Among 12 crystals of two elements, the one with a linear thermal expansion coefficient at 300 K of 16.99 ×10⁻⁶/K, within 0.40 ×10⁻⁶/K, is sought. The linear thermal expansion coefficient at 300 K is calculated for one candidate at a time with PBEsol in VASP. The candidates are listed below together with their bulk modulus, taken from earlier calculations.

```json
[
  {"candidate": "V3Ir", "structure": "Pm-3n", "bulk modulus (GPa)": 260.91},
  {"candidate": "SiSe2", "structure": "P4_12_12", "bulk modulus (GPa)": 22.07},
  {"candidate": "NbIr3", "structure": "Cu3Au type", "bulk modulus (GPa)": 348.98},
  {"candidate": "SrS", "structure": "rock salt", "bulk modulus (GPa)": 53.22},
  {"candidate": "TiZn3", "structure": "Cu3Au type", "bulk modulus (GPa)": 114.99},
  {"candidate": "Li3P", "structure": "P6_3/mmc", "bulk modulus (GPa)": 41.70},
  {"candidate": "CaGe", "structure": "Cmcm", "bulk modulus (GPa)": 50.96},
  {"candidate": "BaH2", "structure": "Pnma", "bulk modulus (GPa)": 31.98},
  {"candidate": "LaZn", "structure": "CsCl type", "bulk modulus (GPa)": 53.35},
  {"candidate": "TiAl3", "structure": "Cu3Au type", "bulk modulus (GPa)": 112.12},
  {"candidate": "TaNi3", "structure": "I4/mmm", "bulk modulus (GPa)": 245.12},
  {"candidate": "VCr", "structure": "CsCl type", "bulk modulus (GPa)": 241.04}
]
```

The choice of the next candidate was guided by earlier results for crystals of two elements, according to which the linear thermal expansion coefficient at 300 K mostly falls as the bulk modulus rises.

1. The first candidate is NbIr3, for which a linear thermal expansion coefficient at 300 K of 5.95 ×10⁻⁶/K is obtained.
2. Since the value is too low, the search moves to a lower bulk modulus. For LaZn, with 53.35 GPa, 11.43 ×10⁻⁶/K is obtained.
3. With the result below the target, BaH2 is selected next for its lower bulk modulus of 31.98 GPa. This yields 12.61 ×10⁻⁶/K.
4. This result is too low, so a crystal with a lower bulk modulus is taken next: SiSe2, with a bulk modulus of 22.07 GPa. It gives 16.98 ×10⁻⁶/K.

As this value lies within the tolerance of the target, the search among the crystals was concluded with this candidate.